Adjusting pressure to reach a chosen band gap in PtSnS4 (P2/m)

For PtSnS4 (P2/m), I searched for the pressure that brings the band gap to 0.433 eV ± 0.020 eV. All runs used PBE+D3(BJ) in VASP 6.6.1. Calculations can be carried out at 0, 1, 2 and 4 GPa and at no other setting.

The first run, at 0 GPa, gave 0.712 eV. Because the first result was too high at the extreme setting, only one side of the range is left to search. I took 2 GPa next and obtained 0.422 eV. The result lies within the tolerance of the target, so no further runs are needed.